Dependence of the electron affinity of GaS (P6_3/mmc) on the number of layers and search for a target value

The aim is to identify the number of layers for which the electron affinity of GaS (P6_3/mmc) equals 4.257 eV to within 0.010 eV. This is addressed by calculations with GPAW 26.7.0 at the LDA level. Runs can be carried out at 1, 2, 3 and 4 layers and at no other settings.

A first run at 2 layers gives 4.165 eV.

This value is too low. Since a single run does not show in which direction the setting must be changed, a second calculation is performed at 3 layers, which gives 4.231 eV.

The target has not yet been reached in the direction taken, and the search is continued at 4 layers, where 4.256 eV is obtained.

The target value, 4.257 eV, is thus reached within the tolerance, and the search was stopped.

The runs are summarized below in chronological order.

```json
[
  {"layers": 2, "electron affinity (eV)": 4.165},
  {"layers": 3, "electron affinity (eV)": 4.231},
  {"layers": 4, "electron affinity (eV)": 4.256}
]
```